The target is a band gap of 3.3 eV with a tolerance of 0.2 eV, among 11 crystals that contain fluorine. Calculations use PBE in VASP, one candidate at a time. The calculations start from structures that had already been relaxed with LDA. The following table gives the mean atomic mass, already known, for each candidate.

| candidate | structure | mean atomic mass (u) |
|---|---|---|
| NaF | rock salt | 20.99 |
| RbNiF3 | cubic perovskite | 40.23 |
| RbMgF3 | cubic perovskite | 33.35 |
| RbCdF3 | cubic perovskite | 50.97 |
| Ba2GaFeO4F2 | I4/mmm | 50.22 |
| Cs2InTlF6 | Fm-3m | 69.90 |
| Ba2ScGaO4F2 | I4/mmm | 49.13 |
| RbMnF3 | cubic perovskite | 39.48 |
| CsTlF3 | Fm-3m | 78.86 |
| CsInF3 | Fm-3m | 60.94 |
| MgZnF4 | Cmmm | 27.61 |

Earlier calculations on crystals that contain fluorine show mean atomic masses and band gaps mostly moving in opposite directions: a higher mean atomic mass tends to come with a smaller band gap. The search relies on this.

1. The search starts with Ba2ScGaO4F2, which yields 3.7 eV.
2. To bring the value down, the next choice has a higher mean atomic mass: RbCdF3, with 50.97 u, giving 3.3 eV.

That matches the target of 3.3 eV, and the search among the crystals stops here.